Which of 13 crystals that contain zirconium has a formation energy of -0.41 eV/atom, within 0.10 eV/atom? To find out, I calculated the formation energy for one candidate at a time. I used vdW-DF-C09 in SIESTA. The table below shows the known mean atomic mass of each candidate.

```
candidate,structure,mean atomic mass (u)
SrZrO3,cubic perovskite,45.4
ZrRh,CsCl type,97.1
BaSrZrTiO6,Pmm2,46.0
ZrAlN2,P-3m1,36.6
Zr3Ti3Hg2,R32,102.3
Zr2SiGeO8,C2/m,34.3
Zr2Al2O7,C2/m,31.7
ZrHfN2,Pmmn,74.4
Zr2TeSe2S,Cm,83.3
ZrHf2S6,C2/m,71.2
ZrHfTiN3,Imm2,59.9
ZrHf2TeSeS4,Cm,87.0
ZrMoTe8,P422,120.8
```

The choice of candidate follows earlier results. For crystals that contain zirconium, the mean atomic mass and the formation energy mostly rise together.

The search begins with ZrHfTiN3. Its formation energy is -2.24 eV/atom.

The value lies below the target. A crystal with a higher mean atomic mass is therefore next. This is Zr3Ti3Hg2, at 102.3 u. The result is -0.38 eV/atom.

The target of -0.41 eV/atom is met within the tolerance. The search over crystals took two runs.